The question was which of 15 films that contain silicon had an ionisation energy of 4.943 eV, within 0.200 eV. We calculated the ionisation energy one candidate at a time, with PBEsol in GPAW 26.7.0. The structures we used had already been relaxed with r2SCAN, a different method from the one used here. The table below gave the band gap for every candidate, taken from earlier calculations.

| candidate | crystal structure | film | band gap (eV) |
|---|---|---|---|
| BeSiAs2(110) | I-42d | 7.5 Å | 0.558 |
| TiSiO4(010) | Cmmm | 9.4 Å | 0.497 |
| Si5Sn(010) | Imm2 | 11.9 Å, H-capped | 0.605 |
| Rb2SiF6(110) | Fm-3m | 12.2 Å | 6.660 |
| LiSi2N3(110) | Cmc2_1 | 13.8 Å | 3.655 |
| SiC(10-10) | wurtzite | 16.0 Å, H-capped | 2.475 |
| Si2N2O(010) | Cmc2_1 | 11.1 Å | 3.260 |
| SiO2(0001) | P3_221 | 7.3 Å | 3.883 |
| SiGeO4(100) | P2_1 | 4.3 Å | 4.402 |
| AlSiP3(001) | Pnma | 9.1 Å | 0.243 |
| Si2Sn(100) | I-4m2 | 8.2 Å, H-capped | 0.817 |
| MgSiO3(001) | C2/c | 7.4 Å | 3.045 |
| SnSiO4(110) | C222_1 | 15.3 Å | 2.649 |
| SiGe(100) | Ama2 | 9.8 Å, H-capped | 0.897 |
| HfSiC2(11-20) | R3m | 8.2 Å | 0.706 |

For films that contain silicon, earlier results suggested that when the band gap was larger, the ionisation energy was mostly higher too. That steered the choice. Our first calculation was for Si5Sn(010) and gave an ionisation energy of 4.165 eV. To bring the value up, the next pick had a larger band gap. It was SiGe(100), whose band gap was 0.897 eV, and the result was 4.460 eV. That was too low, so the next crystal had a larger band gap. It was SnSiO4(110), with 2.649 eV, and it gave 8.132 eV. To bring the value down, the next pick had a smaller band gap. It was SiC(10-10), whose band gap was 2.475 eV, and the result was 4.768 eV. That matched 4.943 eV, which made this the crystal we had been after.